This page tracks a search among 9 crystals of three elements. The goal is a minimum optical phonon frequency of 121 cm⁻¹, give or take 7 cm⁻¹. Candidates are calculated one by one with r2SCAN in the unnamed plane-wave code. The volume per atom of every candidate is already known from earlier calculations. Here they are.

```
candidate        volume per atom (Å³)
TiSiO4 (I-4m2)                   10.0
Si3GeO8 (Immm)                    8.2
In4BiSb3 (I4mm)                  30.5
ZnSnO3 (P2/c)                    11.1
ZrTiN (Pmn2_1)                   14.2
AlBAs2 (R3m)                     18.3
TaW2Mo (P4mm)                    16.3
Al3GaO6 (Cm)                      9.7
SiSnC2 (P3m1)                    13.1
```

Among crystals of three elements, a larger volume per atom mostly goes with a lower minimum optical phonon frequency. This comes from earlier results. It helps us pick the next candidate.

We start with SiSnC2. The result is 176 cm⁻¹.

Above target. The next choice is AlBAs2, with a larger volume per atom of 18.3 Å³. Its result is 96 cm⁻¹.

Drawing a straight line through the last two results gives a volume per atom of about 16.7 Å³. We pick TaW2Mo, whose volume per atom of 16.3 Å³ is closest. It gives 119 cm⁻¹.

This crystal meets the target of 121 cm⁻¹ within the tolerance. We stop here, after three runs.